Among 13 crystals that contain selenium, we are looking for one whose band gap is 1.16 eV, to within 0.10 eV. Each candidate is calculated in turn with MS2 in GPAW 26.7.0. Before these calculations, all structures were relaxed with r2SCAN. For every candidate, the mean atomic mass is known in advance and listed below.

| candidate | mean atomic mass (u) |
|---|---|
| CdSe (wurtzite) | 96 |
| As2SeO2 (I4/mmm) | 52 |
| Nb2Se5 (C2/m) | 83 |
| ZnAlAsSe (R3m) | 62 |
| Mg3TeSeS (P3m1) | 52 |
| AlCdAsSe (R3m) | 73 |
| Mg4TeSeS2 (Cm) | 46 |
| TlSe (P6_3/mmc) | 142 |
| PtPb3TeSe3 (P4/mmm) | 148 |
| LiNbSe3 (C2/m) | 67 |
| Cs2Y2Hg2Se3S3 (Cm) | 98 |
| Rb2B2SeS5 (P2_1) | 43 |
| Li2Se (antifluorite) | 31 |

When choosing among crystals that contain selenium, it helps that a higher mean atomic mass has mostly gone with a smaller band gap in earlier results for such crystals. We let this guide the search.

We begin with LiNbSe3, which gives 0.31 eV. The value lies below the target, so we turn to Rb2B2SeS5, whose mean atomic mass of 43 u is lower. It comes out at 2.68 eV. A linear estimate from the last two results suggests a mean atomic mass of roughly 58 u. ZnAlAsSe, with 62 u, is the nearest candidate left, and its result is 1.93 eV. At this point the search has run out of candidates. Based on what we have computed and on the rule we followed, a crystal with a mean atomic mass between 62 u and 67 u is what we need, yet no untried candidate has one. Of everything computed in three runs, ZnAlAsSe came closest with 1.93 eV.